# Picking a crystal with a given band gap from films that contain gallium

We are looking for a crystal among 11 films that contain gallium with a band gap of 1.42 eV, give or take 0.07 eV. Each candidate is calculated in turn with PBEsol in VASP.

From previous calculations, we already know the mean nearest-neighbour distance of every candidate. They are listed below.

\begin{tabular}{lrrr}
\hline
candidate & crystal structure & film & mean nearest-neighbour distance (Å) \\
\hline
Ga3AlN4(11-20) & P3m1 & 4.7 Å & 1.856 \\
Ga3AsPN(010) & Cm & 3.7 Å & 2.021 \\
Ga5As3P2(100) & Imm2 & 5.9 Å & 2.376 \\
Al5GaO9(0001) & – & 13 Å, Ga at the surface & 1.833 \\
Ga2InN3(100) & Cmc2\_1 & 14.9 Å & 1.949 \\
Al3Ga2As3P2(010) & Cm & 5.9 Å & 2.377 \\
Ga3AsN2(100) & Imm2 & 6.9 Å & 1.984 \\
AlGaIn4N6(010) & Cm & 15.3 Å & 1.986 \\
Ga2In3P5(100) & C2 & 9.0 Å & 2.423 \\
ScGaN2(10-10) & R-3m & 5.4 Å & 1.926 \\
Ga3In2As5(010) & Cm & 8.2 Å & 2.477 \\
\hline
\end{tabular}

Among films that contain gallium, a larger mean nearest-neighbour distance has mostly gone together with a smaller band gap in earlier results, which helps guide the choice here.

The first candidate is ScGaN2(10-10), and its band gap comes out as 0.89 eV. Since that falls short, we go for a smaller mean nearest-neighbour distance. Al5GaO9(0001), with a mean nearest-neighbour distance of 1.833 Å, gives 4.00 eV. To bring the value down, we choose a crystal with a larger mean nearest-neighbour distance, namely Ga3AlN4(11-20) (1.856 Å). The result is 1.44 eV. This is close enough to the target of 1.42 eV, so the search ends with this crystal after three runs.